For ZnSe (zinc blende), the share of Zn replaced by Be was sought at which the calculated density equals 4.613 g/cm³ within 0.050 g/cm³. All runs used PBEsol in VASP 6.6.1. Runs are restricted to 0, 25, 50, 75 and 100 %.

At 25 %, the initial value is 5.165 g/cm³. This is above the target, and since a single run does not show which direction to take, a second run follows at 50 %, giving 4.932 g/cm³.

A linear estimate from the last two points puts the target near 84 %, so the next run is at 75 %, the closest available setting. It yields 4.646 g/cm³. With this value inside the tolerance, the search is complete.

Listed in the following table, in the order in which they were carried out, are all runs described above.

```
share replaced (%),density (g/cm³)
25,5.165
50,4.932
75,4.646
```